The question addressed was at what strain along [0001] under uniaxial stress the mean nearest-neighbour distance of Hf2Ti2CN3 (R-3m) would be 2.2136 Å, with a tolerance of 0.0007 Å. It was answered by a series of PBE calculations in VASP. Runs were possible only at the following settings: 0, +1.5, +3 and +4.5 %.

The search began at 0 %, where the result was 2.2047 Å.
The current value was too low, and because stretching a crystal usually moves its atoms apart, the search turned to the side this implied. At +3 % the result was 2.2140 Å.
This value satisfied the tolerance set for the target, and the search finished after two runs in total.